Here there are 13 crystals that contain lithium, and the goal is the one whose band gap comes to 3.405 eV, within 0.200 eV. Each candidate is calculated separately with PBE, using Quantum ESPRESSO 7.5. Before any of this, the structures had been relaxed with a different method, PBEsol.

Each candidate's mean atomic mass is already available, as listed here:

| candidate | structure | mean atomic mass (u) |
|---|---|---|
| LiPd2Bi | Heusler | 107.19 |
| Cs2LiMoF6 | Fm-3m | 48.27 |
| Li2Cd2PN | R3m | 47.28 |
| Li4BrCl3 | C2/m | 26.75 |
| LiLaSb2 | P4/nmm | 97.34 |
| BaLi2MgAsPO8 | P3 | 29.24 |
| Li5SbO5 | C2/m | 21.50 |
| Li2Cd2AsN | R3m | 54.60 |
| Li2TaNbO6 | Amm2 | 38.37 |
| Li2ZrNiS4 | P2/m | 36.50 |
| LiAg3Pt2H4 | C2 | 72.47 |
| LiYS2 | R-3m | 39.99 |
| LiLaTi2O6 | P4/mmm | 33.76 |

What guides the choice is a trend in earlier results for crystals that contain lithium: where the mean atomic mass is higher, the band gap is mostly smaller. The first candidate is Cs2LiMoF6, with a band gap of 2.128 eV. Since that is too low, BaLi2MgAsPO8, with a lower mean atomic mass of 29.24 u, is next. Result: 4.506 eV. The linear estimate from the last two results is a mean atomic mass of about 38.05 u. Of those left, Li2TaNbO6 is nearest, with 38.37 u, and it comes out at 3.448 eV. That settles it: this crystal is the one we were looking for.